Using PBEsol in GPAW, we look for the pressure at which SrIrPb2O6 (Fm-3m) has a change in volume per atom of -6.2 %, give or take 0.3 %. Calculations are only available at the following settings: 3, 6, 9 and 12 GPa.

The starting point is 12 GPa, with a result of -7.9 %.

A first run at the outermost setting gave a value that was too low. The only way to go from there is toward the other end, so we tried 9 GPa next and got -6.2 %. That is within the tolerance, so the search stops here.